At which biaxial strain in the (0001) plane does Ga2In3As3P2 (R3m) attain a density of 5.043 g/cm³, within 0.007 g/cm³? The question was addressed by a series of r2SCAN calculations in VASP. The runs are restricted to the settings -0.5, 0, +0.5 and +1 %.

The first setting tested was 0 %, giving 5.098 g/cm³. As the result is too high and stretching a crystal usually lowers its density, the search was moved accordingly. With +1 %, 5.019 g/cm³ was obtained. A straight line through the last two runs reaches the target at about +0.70 %. The nearest available setting, +0.5 %, gave 5.056 g/cm³. Neither +0.5 % nor +1 % gives a result within the tolerance of the target, although 5.043 g/cm³ lies between the two. No further settings are available between them. The best result is 5.056 g/cm³, obtained with +0.5 %, and the target corresponds to about +0.68 % on a straight line between the two results.